**Search over the biaxial strain in the (001) plane for a target strain normal to the plane of Ni2PdPtSi4 (Pm)**

Calculations with PET-OMat-S in UPET were used to establish the biaxial strain in the (001) plane at which Ni2PdPtSi4 (Pm) attained a strain normal to the plane of -0.857 %, with a tolerance of 0.200 %. The grid of settings comprised -1.6, -0.8, +0.8 and +1.6 % only.

A first calculation was made at -0.8 % and gave 0.924 %.
Because a crystal that is stretched in a plane usually gets thinner across it, and the result up to that point was too high, +0.8 % was chosen next. It gave -0.830 %.
The result met the target of -0.857 % within the tolerance, so no further runs were made.